Calculations with r2SCAN in VASP are used to find the pressure at which the volume per atom of K6ZnSe4 (P6_3mc) equals 31.011 Å³ within 0.100 Å³. Only the settings 0, 0.5, 1 and 1.5 GPa are available for calculation, and no values in between can be run.

At 0 GPa, the first calculation gives 32.301 Å³.
It is known that pressure lowers the volume per atom. Because the current value is too high, the next run used 1 GPa and obtained 30.961 Å³.
This is within the tolerance. The search is complete after two runs.
Interpolating between the runs places exactly 31.011 Å³ near 0.963 GPa.